At which biaxial strain in the (0001) plane does SnPb4Se3S2 (R-3m) have a volume per atom of 27.1 Å³? Tolerance 0.1 Å³. Runs use PBEsol in VASP. The available settings are -2, -1, 0, +1 and +2 %. Nothing in between can be run.

Started at 0 %. Result: 26.9 Å³. +2 % is next, because stretching a crystal usually gives it more volume and the value so far is too low. It gives 27.4 Å³. A line through the last two points hits the target near +0.8 %. Closest option is +1 %. Got 27.1 Å³. That is within the tolerance. We stop here.